A target degree of spin polarisation near the Fermi level among crystals that contain boron

A degree of spin polarisation near the Fermi level of 4 %, within 1 %, is the target for a search among 10 crystals that contain boron. Each candidate is calculated in turn with revPBE in VASP. The geometries used here were obtained from an earlier relaxation with PBE. Values of mean atomic mass, already known, are tabulated for the candidates below.

```json
[
  {"candidate": "CoNiB", "structure": "Fmmm", "mean atomic mass (u)": 42.8},
  {"candidate": "Fe2NiPdB2", "structure": "Fmm2", "mean atomic mass (u)": 49.7},
  {"candidate": "Fe2NiPtB2", "structure": "Fmm2", "mean atomic mass (u)": 64.5},
  {"candidate": "Fe2CoNiB2", "structure": "Fmm2", "mean atomic mass (u)": 41.8},
  {"candidate": "CoRuB", "structure": "Fmmm", "mean atomic mass (u)": 56.9},
  {"candidate": "MnFe2NiB2", "structure": "Fmm2", "mean atomic mass (u)": 41.2},
  {"candidate": "FeCoB", "structure": "Fmmm", "mean atomic mass (u)": 41.9},
  {"candidate": "MnCoB", "structure": "Fmmm", "mean atomic mass (u)": 41.6},
  {"candidate": "CoPdB", "structure": "Fmmm", "mean atomic mass (u)": 58.7},
  {"candidate": "Fe2NiRuB2", "structure": "Fmm2", "mean atomic mass (u)": 48.8}
]
```

For crystals that contain boron, earlier results indicate that the degree of spin polarisation near the Fermi level is mostly higher where the mean atomic mass is higher. Candidates are chosen accordingly. The search starts with Fe2NiPtB2, which gives 32 %. With the result too high, Fe2NiRuB2 is calculated next, as its mean atomic mass of 48.8 u is lower. The value obtained is 29 %. As the last value lies above the target, MnCoB, with a lower mean atomic mass of 41.6 u, follows. It yields 3 %. The target of 4 % is met, so this is the crystal that was looked for.